### Electron affinity of films that contain germanium and selection of a candidate

This search concerns 9 films that contain germanium, of which one with an electron affinity within 0.10 eV of 4.77 eV is to be found. Each candidate is evaluated separately in GPAW with MS2. These calculations start from structures relaxed with a different method, PBE.

The following values of band gap were taken from earlier calculations on the candidates.

| candidate | crystal structure | film | band gap (eV) |
|---|---|---|---|
| NaAlGe(100) | P4/nmm | 4.2 Å | 0.37 |
| Ge4Cl(0001) | – | 13 Å, H-capped, Cl at the surface | 0.38 |
| Ge4F(0001) | – | 13 Å, H-capped, F at the surface | 0.35 |
| Ge4Br(0001) | – | 13 Å, H-capped, Br at the surface | 0.35 |
| Si2Ge(100) | C2/m | 11.8 Å, H-capped | 1.43 |
| GeO2(001) | P4_2/mnm | 7.3 Å | 0.74 |
| TiGe2O6(001) | C2 | 5.9 Å | 3.18 |
| Cs2GeF6(110) | Fm-3m | 9.7 Å | 6.35 |
| Ge4H(0001) | – | 13 Å, H-capped, H at the surface | 0.45 |

The choice of candidates is guided by earlier results for films that contain germanium, in which a larger band gap mostly goes with a smaller electron affinity.

GeO2(001) was calculated first and yielded 6.61 eV. To bring the value down, the search moved to a larger band gap: TiGe2O6(001), with 3.18 eV, gave 4.83 eV. With this result inside the tolerance, the search among the crystals was concluded after two runs.